I looked for a crystal among 13 crystals of space group C2/m with a band gap of 2.446 eV within 0.100 eV, calculating one candidate at a time with rev-vdW-DF2 in VASP.

For each candidate, the formation energy is known from previous calculations:

| candidate | formation energy (eV/atom) |
|---|---|
| Zr2TiTe6 | -0.83 |
| SnBiSbTe4 | -0.22 |
| Hf2PtS6 | -1.27 |
| BaSn2PbF8 | -2.78 |
| MnCl2 | -1.17 |
| B3SbN4 | -0.66 |
| Sn2OF2 | -2.01 |
| PdAs6H12O4 | -0.22 |
| Sn3Se4S2 | -0.39 |
| Ba2Ge2Se3S3 | -0.95 |
| SnPbCl4 | -1.20 |
| Ga6Te7Se2 | -0.23 |
| Nb2PdS6 | -0.98 |

Earlier results for crystals of space group C2/m show that those with a higher formation energy mostly have a smaller band gap. I used this to choose the candidates.

I started with Ba2Ge2Se3S3. Its band gap comes out as 0.000 eV.

Below the target. Sn2OF2 has a lower formation energy, -2.01 eV/atom, and gives 2.437 eV.

That meets the target of 2.446 eV, and the search stops after two runs.